Candidates with a given ionisation energy from films that contain vanadium

Using PBEsol in the unnamed code, the ionisation energy is calculated candidate by candidate until one of the 13 films that contain vanadium comes within 0.2 eV of 7.4 eV. Listed below is the mean nearest-neighbour distance of the candidates, as found in earlier calculations.

| candidate | crystal structure | film | mean nearest-neighbour distance (Å) |
|---|---|---|---|
| Li2VAlO4(100) | Pmmn | 4.0 Å | 1.85 |
| ScVO4(001) | I4_1/a | 13.2 Å | 1.79 |
| Mg2V2O7(110) | C2/m | 5.0 Å | 1.76 |
| Hf2VSi3C6(11-20) | – | 10 Å, V at the surface | 1.91 |
| NbVO4(100) | Imm2 | 3.9 Å | 1.83 |
| Ca2VN3(001) | C2/c | 11.5 Å | 1.96 |
| CsVBr3(11-20) | P6_3/mmc | 7.5 Å | 2.77 |
| HfVO4(001) | P2_1/c | 5.1 Å | 1.82 |
| VTlO3(010) | Pbcm | 11.0 Å | 1.88 |
| MgVO3(010) | Cmcm | 5.1 Å | 1.82 |
| VTl2CS(11-20) | P-6m2 | 3.5 Å | 2.28 |
| BiVO4(100) | P4/nbm | 11.2 Å | 1.82 |
| YVO4(101) | I4_1/a | 4.6 Å | 1.79 |

The choice of candidates follows a pattern seen in earlier results for films that contain vanadium: a larger mean nearest-neighbour distance mostly comes with a lower ionisation energy.

First in line is Li2VAlO4(100), with an ionisation energy of 2.7 eV.

Since the value is below the target, a candidate with a smaller mean nearest-neighbour distance is chosen: Mg2V2O7(110), at 1.76 Å. Its result is 7.5 eV.

Here the search is complete. This is the crystal that matches 7.4 eV.